Finding a crystal with a wanted band gap among crystals that contain silicon

Which of 12 crystals that contain silicon has a band gap of 5.78 eV, within 0.20 eV? We calculate the band gap for one candidate at a time with WC in Quantum ESPRESSO. Before these calculations, each structure was relaxed with PBEsol. The candidates and their known mean atomic mass are as follows.

| candidate | mean atomic mass (u) |
|---|---|
| SiGeSn2O8 (C2) | 38.84 |
| Si2Ge3SnN8 (C2) | 36.06 |
| Ni8Si7Ge (Cm) | 46.17 |
| La2CoPdSi4 (Amm2) | 69.44 |
| VNiRu2Si4 (Pm) | 53.01 |
| Ni7Si2Ge2 (P3m1) | 55.66 |
| ZrNbSi2 (Pmmm) | 60.08 |
| SnSiO4 (P2) | 35.13 |
| SiO2 (P3_221) | 20.03 |
| Y2Si2O7 (C2/m) | 31.45 |
| SiGe2SnO8 (Imm2) | 35.00 |
| ZrSiGeSnO8 (Pm) | 36.55 |

Among crystals that contain silicon, those with a higher mean atomic mass mostly have a smaller band gap, according to earlier results. The search follows this. The first calculation, for ZrNbSi2, gives a band gap of 0.00 eV. Since the value is too low, the next candidate has a lower mean atomic mass. That is SiO2, with 20.03 u. Its result is 5.65 eV. That matches the target of 5.78 eV. The search ends here.